The target is a band gap of 0.83 eV, within 0.20 eV, among 10 crystals that contain magnesium. Each candidate's band gap is calculated in turn with G0W0@PBE in ABINIT. The geometries come from a prior relaxation with PBEsol. Each candidate's mean atomic mass is known beforehand and listed here.

\begin{tabular}{lrr}
\hline
candidate & structure & mean atomic mass (u) \\
\hline
MgI2 & P6\_3/mmc & 92.7 \\
CaMg2BiAs & P3m1 & 74.5 \\
MgHgSe2 & P3m1 & 95.7 \\
NaMgHBr2 & Pmmm & 41.6 \\
CaMg2As2 & P-3m1 & 47.7 \\
MgF2 & fluorite & 20.8 \\
CaMgAsI & Pmm2 & 66.6 \\
Mg2ZnO3 & P-3m1 & 27.0 \\
CaMg2Sb2 & P-3m1 & 66.4 \\
LiMgP & half-Heusler & 20.7 \\
\hline
\end{tabular}

The choice of candidates rests on earlier results for crystals that contain magnesium: those with a higher mean atomic mass mostly have a smaller band gap.

For CaMgAsI, the first candidate, the result is 2.02 eV.

Too high. I moved to a higher mean atomic mass with CaMg2BiAs (74.5 u), which gives 1.13 eV.

The result is above the target, so I took MgI2, with a higher mean atomic mass of 92.7 u. It gives 2.84 eV.

Against the rule of thumb, MgI2 moved the value away from the target. The mean atomic mass evidently does not decide alone. I continued from there. Since the value is too high, the next choice is MgHgSe2, whose mean atomic mass is higher at 95.7 u. The result is 0.69 eV.

That meets the target of 0.83 eV, and the search stops after four runs.